Tuning the mean nearest-neighbour distance of AlHO2 (Pmn2_1) by biaxial strain in the (001) plane

Looking for the biaxial strain in the (001) plane that gives AlHO2 (Pmn2_1) a mean nearest-neighbour distance of 1.3681 Å (within 0.0009 Å). Using PBEsol in GPAW. We can compute at -1.5, 0, +1.5 and +3 % and at no other settings.

First calculation at 0 % gives 1.3624 Å. +1.5 % is next, because stretching a crystal usually moves its atoms apart and the value so far is too low. It gives 1.3684 Å.

Close enough to 1.3681 Å. Search done after two runs. Interpolating between runs, exactly 1.3681 Å would come at about +1.43 %.